## Tuning the band gap of BeSe (zinc blende) through the share of Be replaced by Cd

Which share of Be replaced by Cd gives BeSe (zinc blende) a band gap of 1.3 eV? A result within 0.1 eV counts as a hit. Runs are made with LAK in VASP. The runs are limited to 0, 25, 50, 75 and 100 %.

We begin with 25 %. This gives 3.5 eV. Too high so far. A single run cannot show the direction. We therefore try 75 %, which gives 1.8 eV. The last two runs give a linear estimate of about 90 %. The nearest available setting is 100 %. There we get 1.2 eV. The target of 1.3 eV is met at 100 %, with 1.2 eV. In total we made three runs.